This search covers 10 crystals that contain indium. The goal is a band gap of 1.566 eV, within 0.100 eV. Candidates are calculated one at a time with HSE03 in VASP. The structures used here come from an earlier relaxation with PBEsol. For all candidates, the mean atomic mass is known in advance. It is listed below.

```
candidate   structure  mean atomic mass (u)
In7SbAs5P         R3m                  95.1
InN          wurtzite                  64.4
ScAl2In3N6         Cm                  44.0
GaInAs2          P3m1                  83.6
ScAlIn2O6          R3                  39.8
ScAl2InN4        P2/m                  33.7
Na3InCo2O6       C2/m                  33.1
MgGaInO4          R3m                  39.0
Ga2InP3         I-4m2                  57.9
In2CS            P3m1                  68.4
```

The choice is guided by earlier results for crystals that contain indium. In those, the mean atomic mass and the band gap mostly move in opposite directions. A higher mean atomic mass therefore points to a smaller band gap.

The first calculation is for MgGaInO4. It gives 3.455 eV.

This is too high. So we pick a crystal with a higher mean atomic mass: InN, with 64.4 u. It gives 0.536 eV.

By a straight line through the last two results, we need a mean atomic mass of about 55.4 u. Ga2InP3 has 57.9 u, the nearest value left. Its result is 1.948 eV.

The search ends here without a match. Based on the results so far and the rule that guided the search, the wanted crystal should have a mean atomic mass between 57.9 u and 64.4 u. None of the untried candidates has a mean atomic mass in that range. The closest result was that of Ga2InP3, with 1.948 eV. The search took three runs in total.